Locating a crystal with a given maximum zone-centre phonon frequency without LO shift among crystals that contain antimony

Among 12 crystals that contain antimony, the one with a maximum zone-centre phonon frequency without LO shift of 137.6 cm⁻¹, within 20.0 cm⁻¹, is sought. The maximum zone-centre phonon frequency without LO shift is calculated for one candidate at a time, with PET-MAD-S 1.6 in UPET. The candidates are listed below, with their known mean atomic mass.

| candidate | structure | mean atomic mass (u) |
|---|---|---|
| Al3B3Sb5P | P3m1 | 62.8 |
| NaSrSb | P-62m | 77.5 |
| Zn2Si2SbAsP2 | P1 | 55.7 |
| Au6SnSb | Pmm2 | 177.8 |
| In4GeSb2Se | I-42m | 106.8 |
| MgAg4Sb2 | R-3m | 99.9 |
| Al7Sb2As4P | R3m | 54.5 |
| Ga3In2Sb5 | Imm2 | 104.8 |
| AlGa2In3Sb6 | P3m1 | 103.5 |
| GaBSb2 | R3m | 81.0 |
| AlGa2InSb4 | R3m | 96.0 |
| AlInSbAs | R3m | 84.6 |

The choice is guided by earlier results for crystals that contain antimony. In these, a higher mean atomic mass mostly went with a lower maximum zone-centre phonon frequency without LO shift.

For Al3B3Sb5P, taken first, a maximum zone-centre phonon frequency without LO shift of 634.6 cm⁻¹ is found.

Too high a value is found. Next comes Au6SnSb, whose mean atomic mass is higher, at 177.8 u. The result is 126.1 cm⁻¹.

The crystal sought has therefore been found.